### Finding the pressure that gives TaVSe5 (Pm) a wanted density

Question: at what pressure is the density of TaVSe5 (Pm) equal to 7.371 g/cm³, within 0.070 g/cm³? Method: PBE+D3(BJ) calculations with VASP. Only the settings 0, 1.5, 3 and 6 GPa are available for runs.

The search begins at 0 GPa, which gives 5.848 g/cm³. So far the result is too low. We know that pressure raises the density, so we move to 3 GPa and get 6.583 g/cm³. A linear estimate from the last two runs points to about 6.2 GPa, so we run at 6 GPa, the closest setting, and get 7.329 g/cm³. That is close enough to the target of 7.371 g/cm³, and we are done after three runs.

The following table summarises each run in the order of calculation.

| pressure (GPa) | density (g/cm³) |
|---|---|
| 0 | 5.848 |
| 3 | 6.583 |
| 6 | 7.329 |